This search finds the strain along [001] under uniaxial stress for which Cu3N (ReO3 type) reaches a maximum zone-centre phonon frequency without LO shift of 777.4 cm⁻¹, with a tolerance of 8.0 cm⁻¹. Runs use PET-MAD-S 1.6 in UPET. The available settings are limited to -3.6, -2.4, -1.2 and 0 %. No other values can be run.

The first run, at −3.6 %, gives 833.8 cm⁻¹.

The first run already used a setting at the end of the range, and its value came out too high. That leaves only the settings on one side of it, so the next run uses −1.2 %. It gives 728.2 cm⁻¹.

From a straight line through the last two points, the target lies near −2.3 %. At −2.4 %, the nearest setting, the result is 779.6 cm⁻¹.

The target is met within the tolerance, which ends the search.